Which strain along [100] under uniaxial stress gives InAlSb2 (P-4m2) the wanted uniaxial stress

The uniaxial stress of InAlSb2 (P-4m2) depends on the strain along [100] under uniaxial stress. Which strain along [100] under uniaxial stress gives 0.6 GPa, within 0.1 GPa? PBEsol calculations in VASP 6.6.1 are used to find out. Runs are available only at -1, -0.5, +0.5 and +1 %.

The first run is at -0.5 %. It gives -0.3 GPa.

The value is too low, and more stretching needs more tensile stress. So +1 % comes next. It gives 0.6 GPa. That is close enough to 0.6 GPa. Search done after two runs.